Calculations with PET-OMAD-S+D3(BJ) in UPET serve to find the pressure that brings the density of MgCd4O5 (Cm) to 6.32 g/cm³, to within 0.03 g/cm³. Calculations are available only at 0, 2.5, 5 and 10 GPa, so the answer must be chosen from these settings.

Starting at 0 GPa gives 6.17 g/cm³. The value so far is too low. Since pressure raises the density, the next run uses 2.5 GPa, which gives 6.31 g/cm³. With this result inside the tolerance, the search stops.